Here we search for the biaxial strain in the (001) plane that gives Hf3Ti5Si8 (Pm) a mean nearest-neighbour distance of 2.5027 Å, within 0.0007 Å. Each run is a calculation with PET-MAD-S 1.6 in UPET. For this question, the runs are limited to 0, +0.5, +1 and +1.5 %. Other settings cannot be computed here.

The first run, at 0 %, gives 2.4981 Å. The value so far is too low. Since stretching a crystal usually moves its atoms apart, the next run uses +0.5 %, and it gives 2.5030 Å.

This falls within the tolerance, so the search is finished. For exactly 2.5027 Å, interpolation between the runs gives a setting of about +0.469 %.